Selecting from crystals that contain titanium by minimum direct gap

We seek, among 8 crystals that contain titanium, a crystal with a minimum direct gap of 0.5 eV. A deviation of 0.1 eV is accepted. Each candidate is calculated separately with r2SCAN+SOC, using the unnamed code. Before these calculations, all structures were relaxed with r2SCAN.

The table gives the mean atomic mass of each candidate. These values are known in advance.

```
candidate,mean atomic mass (u)
Sr3Ti2O7 (I4/mmm),39
TiWO5 (Pmn2_1),45
SrTiO3 (P6_3/mmc),37
BaTiAg2S4 (I222),66
HfTiS4 (P-4m2),59
La2Ti2O7 (Cmc2_1),44
HfTiO4 (P-4m2),48
HfTiSe4 (P-4m2),90
```

Earlier results suggest a rule that holds for crystals that contain titanium. Where the mean atomic mass is higher, the minimum direct gap is mostly smaller. We follow this rule in choosing candidates.

1. The first candidate is TiWO5. Its minimum direct gap comes out as 2.1 eV.
2. This is too high. The next candidate should have a higher mean atomic mass. We take BaTiAg2S4, with a mean atomic mass of 66 u. It gives 0.6 eV.

With this result the target is met. The search ends here.